This search covers 9 films with (001) faces and looks for an ionisation energy of 6.535 eV within 0.100 eV, using TPSS as implemented in VASP for one candidate after another. We did not relax the structures again here. They come from an earlier relaxation with PBEsol.

Before starting, it helps to have the band gap of each candidate at hand. These values come from earlier calculations:

| candidate | crystal structure | film | band gap (eV) |
|---|---|---|---|
| Ti2SO3(001) | – | 9 Å, S at the surface | 2.083 |
| Si(001) | C2/m | 20.4 Å, H-capped | 0.678 |
| BaSe(001) | rock salt | 13.1 Å | 1.910 |
| BaSnPbO4(001) | – | 13 Å, Pb at the surface | 2.433 |
| TiGeO4(001) | P2_1/c | 7.4 Å | 2.053 |
| Ti2SeO3(001) | – | 9 Å, Se at the surface | 1.739 |
| HfO2(001) | P2_1/c | 7.8 Å | 4.534 |
| PbS(001) | rock salt | 17.7 Å | 1.007 |
| TiO2(001) | Pnma | 18.0 Å | 2.798 |

Among films with (001) faces, a larger band gap mostly goes with a higher ionisation energy, according to earlier results. This tells us where to look first. We begin with BaSe(001) and obtain 4.201 eV. Since we fell short, we look for a larger band gap. HfO2(001), at 4.534 eV, gives 7.192 eV. Too high. The next candidate is TiO2(001), with a smaller band gap of 2.798 eV, and it gives 6.594 eV. That meets the target of 6.535 eV within the tolerance, and the search stops here.